# Screening crystals of space group P-6m2 for a target elastic constant C44

The aim is to identify, among 14 crystals of space group P-6m2, a crystal whose elastic constant C44 is 25.2 GPa within 1.0 GPa. Candidates are calculated sequentially with EAM, using LAMMPS 22 Jul 2025. Earlier calculations give the following values of volume per atom for the candidates.

| candidate | volume per atom (Å³) |
|---|---|
| Co3Cu5 | 12.788 |
| FeCo2Ni | 11.149 |
| CoNi2Pd | 12.149 |
| Co3Ag | 12.784 |
| CoNiPd2 | 13.230 |
| Ni3Pd | 12.141 |
| Au3Pd | 16.474 |
| CoNi4Pd5 | 13.253 |
| NiAg9 | 16.685 |
| NiCu6Pt | 11.659 |
| CoCu3 | 11.753 |
| Au2PdPt | 15.986 |
| Co6NiPt | 11.351 |
| PdPt5 | 15.130 |

Among crystals of space group P-6m2, a larger volume per atom has in earlier results mostly gone with a lower elastic constant C44, and the choice is made accordingly.

For the first candidate, Au2PdPt, the elastic constant C44 comes out as 29.2 GPa.

The result is too high. The next candidate therefore has a larger volume per atom: NiAg9, at 16.685 Å³, which gives 24.6 GPa.

This meets the target within the tolerance, and the crystal sought is thus identified.